**Searching crystals of space group I4/mmm that contain platinum for a target density of states near the Fermi level**

We look for a crystal among 9 crystals of space group I4/mmm that contain platinum whose density of states near the Fermi level is 1.16 states/eV per atom, to within 0.05 states/eV per atom. Each candidate is calculated separately with r2SCAN, using the unnamed code.

For each candidate, the mean nearest-neighbour distance is known from previous calculations, as listed here.

| candidate | mean nearest-neighbour distance (Å) |
|---|---|
| Ta2PtRu | 2.8008 |
| Pt5Rh3 | 2.7485 |
| Pt2Ge | 2.5370 |
| CuPt2 | 2.6426 |
| PtRhIr2 | 2.7242 |
| Cu2AgPt | 2.6363 |
| Al2Pt | 2.5858 |
| Cu2PtRh | 2.6137 |
| MnFe2Pt5 | 2.7314 |

To guide the choice, we rely on a trend seen in earlier results for crystals of space group I4/mmm that contain platinum: where the mean nearest-neighbour distance is larger, the density of states near the Fermi level is mostly higher as well. For PtRhIr2, the first candidate, the density of states near the Fermi level is 1.24 states/eV per atom. The value exceeds the target. A candidate with a smaller mean nearest-neighbour distance is CuPt2 (2.6426 Å), and its result is 1.15 states/eV per atom. That meets the target of 1.16 states/eV per atom, so the search stops with this crystal.